You want to know what pressure brings the lattice parameter c of CsSnI2Cl (P4/mmm) to 5.3074 Å, give or take 0.0100 Å. I find out with PBE in VASP 6.6.1. Keep in mind that the setup allows 0, 1, 2 and 4 GPa and nothing else.

Starting at 0 GPa, I get a value of 5.5687 Å. So far the value comes out too high. I choose 1 GPa next because pressure usually shortens the lattice parameters, and it gives 5.4860 Å. A straight line through the last two results points to about 3.2 GPa. I run 4 GPa, the closest setting available, and it gives 5.3111 Å. This meets the target 5.3074 Å within the tolerance, so no further runs are needed.